We want to find the biaxial strain in the (111) plane that brings the Fermi velocity of Li (bcc) to 8.36 ×10⁵ m/s, with a tolerance of 0.01 ×10⁵ m/s, using PBEsol calculations in the unnamed plane-wave code. The setting cannot be varied freely here, because results can be obtained at -2.25, -1.5, -0.75 and 0 % and at no other values.

We begin at −1.5 % and obtain 8.33 ×10⁵ m/s. The value is below the target. Since one run alone does not show the direction, we try −0.75 % next and obtain 8.36 ×10⁵ m/s. The result lies within the tolerance, and the search for 8.36 ×10⁵ m/s is complete after two runs.